Finding the strain along [110] under uniaxial stress that gives Si2GeSn (P-4m2) the wanted mean nearest-neighbour distance

The goal is a mean nearest-neighbour distance of 2.5074 Å for Si2GeSn (P-4m2), with a tolerance of 0.0006 Å, and the setting we vary is the strain along [110] under uniaxial stress. Each run is a PBE calculation in GPAW 26.7.0. We can only run the calculation at a fixed set of settings, namely -1.6, -0.8, 0, +0.8 and +1.6 %.

Our first setting is 0 %, and it gives 2.5003 Å. The value so far is too low. We know that stretching a crystal usually moves its atoms apart, so the next setting should lie on the side that corrects this. That points to +0.8 %, which gives 2.5036 Å.

Using a straight line through the two latest runs, we'd expect the target at about +1.72 %. We run the nearest setting, +1.6 %, and get 2.5072 Å. This result is within the tolerance, which ends the search.